The question was at which biaxial strain in the (0001) plane the in-plane stress of Ru2B3 (P6_3/mmc) reaches 6.20 GPa, to within 0.60 GPa. I've tried to answer it with PBEsol calculations in the unnamed plane-wave code. The calculations can only be run at -1, -0.5, +0.5 and +1 %.

The first run, at -1 %, gave -6.68 GPa.

Because more stretching needs more tensile stress, a value that is too low tells you which side of the range to search. I therefore went to +0.5 % and got 3.10 GPa.

Going by a straight line through the two most recent runs, the target should lie near +0.98 %. I used the nearest available setting, +1 %, which gave 6.03 GPa.

That falls within the tolerance, so no further runs were needed.